The aim is to find the pressure at which the lattice parameter c of Si11Sn (Cm) reaches 12.9161 Å, within 0.0200 Å. This is determined by a series of MACE-MPA-0 calculations in MACE. Calculations are available only at the following settings: 0, 2, 4, 6 and 8 GPa.

At 6 GPa, the initial calculation yields 12.7953 Å. So far the value is too low. It is known that pressure usually shortens the lattice parameters. The search therefore moves to 2 GPa, and the result is 13.0286 Å. Drawing a straight line through the two most recent points, one expects the target at roughly 3.9 GPa. The run at 4 GPa, the nearest available setting, gives 12.9065 Å. This value satisfies the tolerance, and the search therefore ends.